In this exercise we look among 9 crystals that contain hafnium for one with a maximum atomic spin moment of 1.23 μB, within 0.10 μB. The maximum atomic spin moment is calculated for one candidate at a time with PBE in VASP.

Before starting, we gather the volume per atom of each candidate from earlier calculations in the following table.

| candidate | volume per atom (Å³) |
|---|---|
| HfCrN2 (P4/mmm) | 10.6 |
| HfCrC2 (R-3m) | 10.6 |
| HfRuPb2O6 (Fm-3m) | 13.3 |
| BaHfMn2O6 (R3) | 12.8 |
| HfNi6Si2Ge4 (P6/mmm) | 13.1 |
| HfMnO3 (R-3) | 12.3 |
| HfV3Mn12 (Pmm2) | 12.3 |
| HfFeGe2 (Immm) | 15.4 |
| Hf9Mn3ReAs (P6_3/mmc) | 18.9 |

Among crystals that contain hafnium, earlier results show that the maximum atomic spin moment is mostly smaller when the volume per atom is larger, which gives us a sensible order in which to test the candidates.

As a first candidate we take HfCrC2, which gives 1.70 μB.

Since we are above the target, the next candidate should have a larger volume per atom. We choose HfMnO3, whose volume per atom is 12.3 Å³, and get 4.44 μB.

Contrary to the rule of thumb, HfMnO3 takes us further from the target. Clearly the volume per atom does not decide everything, and the search goes on. Because the value is above the target, we look for a larger volume per atom and take Hf9Mn3ReAs (18.9 Å³). Its result is 1.28 μB.

The search among the crystals is complete, since this one meets the target of 1.23 μB.